Using PBEsol in VASP 6.6.1, I searched for the biaxial strain in the (0001) plane at which TiMoN2 (P6_3/mmc) has a mean nearest-neighbour distance of 2.144 Å, with a tolerance of 0.002 Å. Because the available runs cover just -2, -1, 0, +1 and +2 %, the question can only be answered to the resolution of these settings.

A first run was made at -1 %, and the result is 2.126 Å.

It is known that stretching a crystal usually moves its atoms apart. As the result up to this point was too low, this pointed towards +1 %, which gave 2.144 Å. This is close enough to 2.144 Å to meet the tolerance, and so the search ended.